Selection of films with (111) faces by work function

To find which of 11 films with (111) faces came to a work function of 4.20 eV, within 0.05 eV, candidates were calculated singly in VASP 6.6.1 with PBE. Values of mean nearest-neighbour distance from earlier calculations were available for all candidates and are given below.

```
candidate,crystal structure,film,mean nearest-neighbour distance (Å)
Ti4Ni3W2(111),–,"10 Å, W at the surface",2.453
InAg3(111),Cu3Au type,4.9 Å,2.991
K(111),bcc,12.1 Å,4.460
Au(111),–,"9 Å, Au at the surface",2.765
Al2Pd(111),antifluorite,13.7 Å,2.541
Al3Sn2(111),–,"12 Å, Sn at the surface",2.855
Al3Ni(111),Cu3Au type,8.9 Å,2.610
CoSi2(111),fluorite,12.4 Å,2.300
HfIr3(111),Cu3Au type,9.2 Å,2.743
Sn(111),fcc,11.2 Å,3.331
Ni3Si(111),Cu3Au type,10.1 Å,2.457
```

In earlier results for films with (111) faces, those with a larger mean nearest-neighbour distance tended to have a smaller work function. Candidates were chosen with this in mind.

Sn(111) was calculated first. Its work function was 4.13 eV. To raise the value, InAg3(111) was calculated next, its mean nearest-neighbour distance being 2.991 Å and thus smaller. The result was 4.19 eV. This was the crystal sought, and the search ended after two runs.